### A target Debye temperature sought across crystals that contain arsenic

The question considered is which of 10 crystals that contain arsenic reaches a Debye temperature of 234 K, with a tolerance of 10 K. The Debye temperature is computed candidate by candidate, with PET-OMAD-S in UPET. Earlier calculations give the following values of volume per atom for the candidates.

| candidate | volume per atom (Å³) |
|---|---|
| InPd2As (Pmn2_1) | 17.41 |
| Nb4As3P (Cm) | 16.80 |
| Al2Ga5As4P3 (R3m) | 21.63 |
| Al5AsP4 (I-4) | 20.91 |
| In3SbAs2 (Cm) | 30.31 |
| In4SbAsP2 (P-42m) | 28.24 |
| RuAsS (P2_1/c) | 15.94 |
| AlGa2SbAs2 (I-4m2) | 24.63 |
| Ga2In4Sb3As3 (Cm) | 29.31 |
| Ga7Sb3As4 (R3) | 25.03 |

In earlier results for crystals that contain arsenic, the Debye temperature was mostly lower when the volume per atom was larger. This tendency is used to select among the candidates. The first candidate is Ga7Sb3As4, with a Debye temperature of 282 K. The value is above the target. Next comes a crystal with a larger volume per atom: In4SbAsP2, at 28.24 Å³. Its result is 240 K. As the result falls within the tolerance, this crystal is the one the search was for.